For TiO2 (I4_1/amd), the biaxial strain in the (001) plane is varied until the strain normal to the plane reaches 1.645 % within 0.300 %. Each run is a PBEsol+D3(BJ) calculation in the unnamed plane-wave code. At present, the runs are limited to -2, -1, +1 and +2 %.

First, at −2 %: 3.424 %.
So far the result is too high, and a crystal that is stretched in a plane usually gets thinner across it. This points to −1 % as the next setting. It gives 1.653 %.
With the target of 1.645 % met within the tolerance, the search ends.